### Finding the biaxial strain in the (0001) plane that gives TaW2N3 (P-62c) a chosen mean nearest-neighbour distance

Which biaxial strain in the (0001) plane gives TaW2N3 (P-62c) a mean nearest-neighbour distance of 2.232 Å within 0.001 Å? Runs with PBE in VASP 6.6.1 answer this. Calculations can be run at -1.2, 0, +1.2 and +2.4 % and at no other settings.

Run 1 at 0 %: 2.213 Å.

As stretching a crystal usually moves its atoms apart, a value that is too low points to +2.4 %. That run gives 2.232 Å. That matches 2.232 Å within tolerance, and the search stops here, after two runs.